Task: find the strain along [100] under uniaxial stress that brings the transverse strain of TiNbN2 (C2/m) to −0.437 %. The result may deviate by 0.050 %. We compute with LDA in the unnamed code. The search is limited to the settings -1.6, -0.8, +0.8 and +1.6 %.

First run: at −1.6 %, the value is 0.482 %. The value so far is too high. We know that a crystal that is stretched in one direction usually shrinks across it. The next setting is therefore −0.8 %. It gives 0.241 %. The linear estimate from the last two runs is about +1.45 %. We run the nearest setting, +1.6 %. The result is −0.456 %. This is within tolerance. The answer is +1.6 %, where the value is −0.456 %. The search used three runs.